Looking through crystals of space group Cm for a set value of minimum direct gap

Aim: find among 13 crystals of space group Cm one whose minimum direct gap is 1.120 eV, within 0.100 eV. Candidates are run one by one with revPBE in GPAW. These runs used structures relaxed previously with PBE. The mean atomic mass is available for all the candidates, as follows.

| candidate | mean atomic mass (u) |
|---|---|
| Ga6SbAsP4 | 61.58 |
| Ca4LiGaAs4 | 53.67 |
| AlIn3As2P2 | 72.90 |
| ZrHfPb2O6 | 78.01 |
| Sc2In3BN6 | 44.10 |
| Ge2Bi2Te5 | 133.47 |
| AlGa3O6 | 33.21 |
| Al5InP6 | 36.30 |
| Al5GaP6 | 32.54 |
| Sc3AlO6 | 25.78 |
| YAlIn2N4 | 50.19 |
| AlGaInP3 | 50.74 |
| AlIn3O6 | 46.74 |

The choice is steered by earlier results for crystals of space group Cm, in which mean atomic mass and minimum direct gap mostly move in opposite directions, a higher mean atomic mass going with a smaller minimum direct gap.

1. First up is Ca4LiGaAs4, which gives 0.300 eV.
2. The value falls short, so we pick AlGa3O6, with a lower mean atomic mass of 33.21 u. Result: 2.571 eV.
3. By a linear estimate the target sits at a mean atomic mass of about 46.28 u, so the next candidate is AlIn3O6, with 46.74 u, the nearest of those left. Result: 1.067 eV.

This crystal is the one sought, and the search ends.